We look for the pressure that brings the minimum direct gap of CaZr2PbO6 (Amm2) to 4.193 eV, to within 0.020 eV, with HSE06@PBE calculations run in GPAW. Relaxation of the structures had been done earlier, with PBEsol. The available settings are 0, 4, 8 and 16 GPa, and no others.

Starting point: 0 GPa, giving 4.520 eV. Since the first run, at an extreme setting, came out too high, the search can only move in one direction. 4 GPa is next and yields 4.318 eV. A straight line through the last two results points to roughly 6.5 GPa. We take 8 GPa, the nearest setting available, and get 4.182 eV. The result is close enough to 4.193 eV, and the search ends here.